Which of the films with (11-20) faces has the wanted ionisation energy

We search 12 films with (11-20) faces for an ionisation energy of 5.783 eV, within 0.040 eV, calculating one candidate at a time with LDA in GPAW 26.7.0. The structures used here had first been relaxed with PBEsol. The table lists the band gap of every candidate, taken from earlier calculations.

```
candidate,crystal structure,film,band gap (eV)
Zn2TeSe(11-20),P3m1,6.2 Å,2.09
MgZnSe2(11-20),P3m1,4.1 Å,2.99
GaTlAsP(11-20),P3m1,8.2 Å,0.97
B2CS(11-20),R3m,8.7 Å,0.57
CdHgSeS(11-20),R3m,4.2 Å,1.44
HgCdTe2(11-20),P3m1,9.2 Å,1.11
CdHgTeS(11-20),P3m1,6.6 Å,1.33
Cd3Hg2Ge5N10(11-20),–,"8 Å, Hg at the surface",0.33
Al2InAsP2(11-20),P3m1,10.0 Å,0.95
Si3SnC4(11-20),P3m1,6.4 Å,0.69
RbKZn2P2(11-20),–,"8 Å, Rb at the surface",1.08
GeS(11-20),R3m,5.6 Å,0.75
```

The choice of candidate follows a pattern seen earlier for films with (11-20) faces. Where the band gap is larger, the ionisation energy is mostly higher as well. We begin with HgCdTe2(11-20). Its ionisation energy comes out as 5.410 eV. To raise the result, we choose CdHgSeS(11-20), whose band gap of 1.44 eV is larger. The calculation gives 5.810 eV. With a value this close to the target of 5.783 eV, this crystal is the answer, found after two runs.